This section determines the biaxial strain in the (001) plane for which SrSiO3 (cubic perovskite) has a volume per atom of 9.48 Å³, with a tolerance of 0.01 Å³. The calculations were done with VASP 6.6.1 at the r2SCAN0 level. Settings other than -1.5, -1, -0.5 and 0 % cannot be run.

A first calculation at 0 % yields 9.63 Å³. The last value is too high. Because stretching a crystal usually gives it more volume, the search moves to -0.5 %. The result there is 9.58 Å³. A straight line through the last two points meets the target at about -1.50 %, so the next run is at -1.5 %, the nearest available setting. It gives 9.48 Å³. This meets the target of 9.48 Å³ within the tolerance, and the search stops here.